Screening films that contain selenium by electron affinity

The aim is to find, among 9 films that contain selenium, a crystal whose electron affinity is 2.855 eV within 0.030 eV. We calculate one candidate after another, using PBE in VASP. The calculations start from structures that had already been relaxed with LDA. For each candidate, the band gap is available from previous calculations and is listed below.

| candidate | crystal structure | film | band gap (eV) |
|---|---|---|---|
| Li2Bi2Se3S(100) | Imm2 | 14.0 Å | 0.77 |
| Pb3TeSeS(11-20) | P3m1 | 8.6 Å | 1.03 |
| MgSnSeS(11-20) | R3m | 5.9 Å | 1.66 |
| CdHgSeS(11-20) | P3m1 | 4.2 Å | 1.87 |
| NaAlSeS(11-20) | R3m | 9.0 Å | 1.95 |
| K2Se3(110) | Cmc2_1 | 17.9 Å | 0.87 |
| Pb2TeSe(11-20) | R-3m | 8.8 Å | 0.88 |
| Ge2SnTe2Se(11-20) | P3m1 | 8.3 Å | 0.57 |
| SnPb2TeSe2(110) | I4/mmm | 9.2 Å | 0.26 |

To choose the next candidate, we rely on a trend seen in earlier results for films that contain selenium: a larger band gap mostly comes with a smaller electron affinity. We start with Pb2TeSe(11-20), which gives 3.769 eV. Too high, so we move to a larger band gap and try NaAlSeS(11-20) (1.95 eV). Its result is 2.840 eV. With this result inside the tolerance, the search has found its crystal after two runs.